## Which of the crystals that contain mercury meets a transverse speed of sound target

Question: which of 10 crystals that contain mercury has a transverse speed of sound of 1.451 km/s, within 0.010 km/s? The transverse speed of sound is calculated for one candidate at a time with MACE-MPA-0 in MACE.

Mean nearest-neighbour distance of each candidate, from earlier calculations:

```
candidate      structure  mean nearest-neighbour distance (Å)
Mn6ZnHgCN         P4/mmm                               2.1122
Zn3HgTe2Se2           Pm                               2.5763
Mg2CuHg3O6          C2/m                               2.0476
ZnHgSe2           Pna2_1                               2.5433
Cd3Hg2Te3Se2         R3m                               2.7754
MgHgS2                Cm                               2.5012
CdHgC2O6             R-3                               1.5139
Zn3CdHg2Se3S3         Cm                               2.4886
Mg4CdHgAs4            Pm                               2.7287
MgZnHg2Se4          Pmm2                               2.6067
```

The choice of candidate relies on earlier results for crystals that contain mercury, in which a larger mean nearest-neighbour distance mostly came with a lower transverse speed of sound. Run 1: Zn3HgTe2Se2. Result 1.803 km/s. A larger mean nearest-neighbour distance should lower the result. Candidate Cd3Hg2Te3Se2 (2.7754 Å) gives 1.447 km/s. That matches the target within tolerance. The search ends with this crystal.